## Searching crystals that contain zinc for a chosen band gap

The task is to pick from 15 crystals that contain zinc the one whose band gap is 1.825 eV, to within 0.090 eV. Each candidate in turn is calculated with LDA, using SIESTA.

The table gives the known mean atomic mass of each candidate.

```
candidate	mean atomic mass (u)
Zn2Ga2Te5 (P-3m1)	100.91
Mg3Zn3TeSe3S2 (P31m)	58.14
TiZn3 (Cu3Au type)	61.00
LiZnN (P4_2/mmc)	28.78
ZnHgTeS (P3m1)	106.41
ZnAl2S4 (spinel)	35.37
Mg2ZnCdO4 (Pm)	36.30
ZnCd2TeSe2 (Immm)	95.96
ZrZnNi4 (F-43m)	65.23
Mg2Zn2Br3Cl5 (P1)	49.69
ZnHg4S5 (I-4m2)	102.80
MgZn3S4 (Pm-3m)	43.59
Zn4Te2SeS (Amm2)	78.47
Mg2ZnHgTe3S (Pmm2)	91.18
MgZnAl4S8 (F-43m)	32.44
```

Earlier results for crystals that contain zinc link the two properties: a higher mean atomic mass usually means a smaller band gap. We use this to choose.

1. We start with Mg2Zn2Br3Cl5, which gives 3.869 eV.
2. The result exceeds the target, so a higher mean atomic mass is needed. ZnCd2TeSe2 has 95.96 u and gives 0.000 eV.
3. A linear estimate from the last two points gives a mean atomic mass of about 74.13 u. Of those left, Zn4Te2SeS comes nearest, with 78.47 u. It gives 1.077 eV.
4. Assuming a straight line through the last two results, the target lies at a mean atomic mass of about 66.32 u. We pick ZrZnNi4, whose mean atomic mass of 65.23 u is closest, and get 0.000 eV.
5. With ZrZnNi4, the value moved away from the target. So the mean atomic mass does not settle the result by itself. We keep searching. Since the value is too low, the next candidate has a lower mean atomic mass. That is Mg3Zn3TeSe3S2, with 58.14 u. Its result is 1.805 eV.

So Mg3Zn3TeSe3S2 is the answer, with 1.805 eV. In total, five runs were needed.